The search asks which of 12 crystals that contain zinc has a band gap of 1.770 eV, within 0.100 eV. The band gap is calculated with PBEsol in GPAW 26.7.0, one candidate at a time. The calculations start from crystal structures that had previously been relaxed with r2SCAN. Each candidate's mean atomic mass was already known, and these values are collected below.

| candidate | structure | mean atomic mass (u) |
|---|---|---|
| Zn2GaAgSe4 | I-42m | 78.0 |
| ZnHgSe2 | Pmn2_1 | 106.0 |
| Zn4SeS3 | P-43m | 54.6 |
| Zn2BeS3 | P3m1 | 39.3 |
| ZnCd3TeSe2S | Cm | 90.0 |
| ZnCdSeS | Pm | 72.2 |
| Zn3Te2Se | C222 | 88.4 |
| ZnGa2In2CuO8 | Pm | 44.7 |
| Zn3Ga3SbAs2S3 | Cm | 64.4 |
| ZnS | wurtzite | 48.7 |
| ZnCd5Te6 | C2/m | 116.1 |
| Zn3BeS4 | P3m1 | 41.7 |

In earlier results for crystals that contain zinc, a smaller band gap mostly appears together with a higher mean atomic mass, and the search used this relation to decide which candidates to calculate.

A first calculation, for Zn3BeS4, returns 2.477 eV. To bring the value down, the search turns to Zn4SeS3, which has a higher mean atomic mass of 54.6 u. Its result is 1.746 eV. This crystal is the one that was looked for, and the search stopped here.